**Searching over biaxial strain in the (0001) plane for a target in-plane stress in V2Sn3Se2S8 (P3m1)**

The task is to find the biaxial strain in the (0001) plane at which V2Sn3Se2S8 (P3m1) has an in-plane stress of -4.6 GPa. A result within 0.4 GPa counts. We use PBE+D3(BJ) in VASP 6.6.1. The available settings are -3, -1.5, +1.5 and +3 %. No values in between can be computed here.

The first run is at +3 %. It gives 3.4 GPa.

So far the value is too high. Since more stretching needs more tensile stress, the search moves to -1.5 %. That run gives -2.1 GPa.

Draw a straight line through the last two runs. It reaches the target at about -3.5 %. The nearest available setting is -3 %. It gives -4.8 GPa.

This is close enough to the target of -4.6 GPa. We stop here.